This search aimed to find the strain along [110] under uniaxial stress that brings the uniaxial stress of SiO2 (rutile) to −14.4 GPa, within 1.0 GPa. All runs used non-SCC DFTB in DFTB+. The possible settings were -2, -1, +1 and +2 %, and runs were restricted to these.

The search began at −1 %. The result was −6.7 GPa. Because more stretching needs more tensile stress and the last result was too high, the next setting followed directly: −2 %. Its run gave −13.9 GPa. This was close enough to −14.4 GPa, which ended the search after two runs.